One at a time, 8 crystals with the zinc-blende structure are calculated with r2SCAN in VASP until one has a melting point of 1737.7 K, within 40.0 K. Melting was simulated with a machine-learned potential, and the result corrected to r2SCAN. Earlier calculations give the bulk modulus of each candidate:

```
candidate,bulk modulus (GPa)
AlAs,76.63
InAs,57.27
GaP,89.58
CdTe,40.60
HgTe,40.00
BP,170.24
AlSb,55.93
AlP,90.91
```

Among crystals with the zinc-blende structure, a higher bulk modulus mostly goes with a higher melting point, according to earlier results. The search uses this.

1. The first candidate is CdTe, with a melting point of 1274.8 K.
2. Too low. Moving to a higher bulk modulus, the next candidate is GaP (89.58 GPa), which yields 1740.7 K.

That meets the target of 1737.7 K, and the search stops after two runs.